Question: at which pressure does the volume per atom of AlNi2W (Heusler) reach 12.09 Å³, within 0.04 Å³? Calculations with PET-OMAD-S in UPET 0.3.1 answer it. Only the settings 0, 4, 8, 12 and 16 GPa are available for runs.

At 0 GPa the first run gives 12.51 Å³. The result so far is too high. As pressure lowers the volume per atom, the search moves to 8 GPa, which yields 12.09 Å³. This lies within the tolerance of the target, so no further run is needed. Total: two runs.